## Searching crystals that contain indium for a target minimum direct gap

We look among 14 crystals that contain indium for a minimum direct gap of 2.227 eV within 0.080 eV, calculating one candidate after another with PW91 in GPAW. Each structure was first relaxed with PBEsol. Candidates with their known mean atomic mass:

| candidate | structure | mean atomic mass (u) |
|---|---|---|
| Al2GaInO6 | Cm | 33.45 |
| Al3InCd2O8 | Cm | 39.18 |
| InCuO2 | P6_3/mmc | 52.59 |
| GaInBP3 | P3m1 | 48.05 |
| In2O3 | R-3c | 55.53 |
| Sc5InN6 | C2/m | 35.30 |
| ScIn3O6 | R3 | 48.54 |
| Sc3InO6 | Cm | 34.57 |
| Ga2InBN4 | Pm | 40.14 |
| InAlN2 | Pmn2_1 | 42.45 |
| In3AsP2 | P3m1 | 80.22 |
| GaIn2P3 | Imm2 | 65.38 |
| Ga2InN3 | P3m1 | 49.38 |
| Sc2GaInSe6 | R3 | 74.83 |

The choice is guided by earlier results for crystals that contain indium: a higher mean atomic mass mostly means a smaller minimum direct gap. First: Ga2InBN4, giving 1.363 eV. The result is too low. Al2GaInO6, with the lower mean atomic mass of 33.45 u, follows and gives 2.272 eV. This is the crystal sought. The search took two runs.